Which of 10 crystals of three elements has a volume per atom of 11.1 Å³, to within 0.6 Å³? We calculate the volume per atom one candidate at a time with PBEsol in SIESTA 5.4.2.

The mean atomic mass is already known for every candidate and is listed below.

| candidate | structure | mean atomic mass (u) |
|---|---|---|
| CoAuSn8 | C222 | 120.56 |
| Al4SbAs3 | Amm2 | 56.81 |
| In5As2N3 | I-4m2 | 76.60 |
| TiCr3N4 | Pm-3m | 32.49 |
| Lu3Sc2N5 | R-3m | 68.49 |
| Sc2HfN3 | P-3m1 | 51.74 |
| CdGeN2 | R3m | 53.26 |
| TaVTe4 | P2/m | 123.72 |
| VGeO4 | Cmmm | 31.26 |
| La2BC3 | Amm2 | 54.11 |

The choice is guided by a trend seen in earlier results for crystals of three elements: a higher mean atomic mass mostly means a larger volume per atom.

The first candidate is La2BC3, and its volume per atom comes out as 17.1 Å³. The result is above the target. Next is VGeO4, with a lower mean atomic mass of 31.26 u, which gives 9.7 Å³. From the last two results, a linear estimate suggests a mean atomic mass of about 35.58 u. We take TiCr3N4, the nearest remaining crystal at 32.49 u, and get 8.8 Å³. The rule of thumb fails for TiCr3N4, whose result lies further from the target. So the mean atomic mass is only part of the story, and we go on. Since the value is too low, we move to Sc2HfN3, which has a higher mean atomic mass (51.74 u). The result is 11.3 Å³. This crystal is the one we were looking for.